### Tuning the band gap of MgZn2SnO4 (P-42m) by pressure

Here we look for the pressure at which the band gap of MgZn2SnO4 (P-42m) equals 1.999 eV, within 0.007 eV, based on PBE0@PBE calculations in GPAW. All calculations start from structures that had already been relaxed with PBE. Runs are available only at the following settings: 0, 4, 8 and 12 GPa.

Starting at 8 GPa, the calculation gives 2.048 eV. Since the result lies above the target and one run says nothing about the trend, a second run is made at 4 GPa. It yields 2.093 eV. Drawing a straight line through the last two results puts the target near 12.4 GPa. The closest setting on offer is 12 GPa, and it gives 2.002 eV. That is within the tolerance, so the search ends here.

The following table gathers every run described so far, listed in the order they were done.

\begin{tabular}{lr}
\hline
pressure (GPa) & band gap (eV) \\
\hline
8 & 2.048 \\
4 & 2.093 \\
12 & 2.002 \\
\hline
\end{tabular}